Finding the strain along [11-20] under uniaxial stress at which AlN (wurtzite) reaches a target volume per atom

Calculations with r2SCAN in VASP are used to find the strain along [11-20] under uniaxial stress at which the volume per atom of AlN (wurtzite) equals 10.44 Å³ to within 0.01 Å³. Within this work, runs are possible at 0, +1, +2 and +3 % and at no other settings.

The first run, at 0 %, gives 10.39 Å³. It is known that stretching a crystal usually gives it more volume. With the present value too low, the next run therefore uses +2 %, which yields 10.49 Å³. The last two runs, joined by a straight line, place the target at about +1.0 %. At +1 %, the nearest setting to that, the result is 10.44 Å³. With this value inside the tolerance, the search is complete after three runs.